### Search over strain along [010] under uniaxial stress for the uniaxial stress of ZrHfTi2O8 (C222)

Calculations with PBE in VASP 6.6.1 were used to find the strain along [010] under uniaxial stress at which the uniaxial stress of ZrHfTi2O8 (C222) came to 3.7 GPa, to within 0.4 GPa. Runs were available for -3, -1.5, +1.5 and +3 %, and only for these.

Starting at -1.5 %, the calculation returned -1.9 GPa.

The value so far was too low. Because more stretching needs more tensile stress, the next run used +1.5 %, which gave 1.8 GPa.

A linear estimate from the last two runs put the target at about +3.0 %. The run was made at +3 %, the closest setting available, and gave 3.5 GPa.

The search ended here, since the result was within the tolerance.